The aim here is to find the biaxial strain in the (010) plane at which NbWCN (Pmm2) has a volume per atom of 10.253 Å³, within 0.030 Å³. The calculations use PET-OMat-S in UPET. Keep in mind that results exist only at -4.5, -3, -1.5 and 0 %.

A first calculation at 0 % comes out at 10.917 Å³. So far the result is too high. We know that stretching a crystal usually gives it more volume, so the search moves to −3 %. That run gives 10.456 Å³.

A linear estimate from the last two runs points to about −4.3 %. We use −4.5 %, the closest setting available, and get 10.253 Å³. This lands within the tolerance around the target of 10.253 Å³, so no further runs are needed.